Screening films that contain indium by electron affinity

Among 8 films that contain indium, I looked for one with an electron affinity of 4.42 eV, within 0.03 eV, calculating the electron affinity with PBE+D3 in CP2K 2026.2 for one candidate at a time.

For each candidate, the mean nearest-neighbour distance has been calculated previously and is given in the following table.

\begin{tabular}{lrrr}
\hline
candidate & crystal structure & film & mean nearest-neighbour distance (Å) \\
\hline
In3Sb2As(010) & Imm2 & 20.7 Å & 2.74 \\
GaInSbP(11-20) & R3m & 4.2 Å & 2.46 \\
GaIn2Sb3(010) & Imm2 & 13.5 Å & 2.76 \\
InP(10-10) & wurtzite & 3.6 Å & 2.52 \\
Ga2In2AsPN2(11-20) & – & 8 Å, P at the surface & 2.09 \\
InSb(11-20) & wurtzite & 11.7 Å & 2.85 \\
GaInAsN(11-20) & – & 8 Å, As at the surface & 2.10 \\
Ga2In2SbAsN2(11-20) & – & 8 Å, Sb at the surface & 2.12 \\
\hline
\end{tabular}

To choose the next candidate, I relied on earlier results for films that contain indium: those with a larger mean nearest-neighbour distance mostly show a smaller electron affinity.

The first candidate was GaInAsN(11-20), for which the electron affinity came out as 4.53 eV. As the value was too high, I moved to Ga2In2SbAsN2(11-20), whose mean nearest-neighbour distance of 2.12 Å is larger. It gave 4.40 eV. The search can stop here, as this crystal matches the target value, 4.42 eV.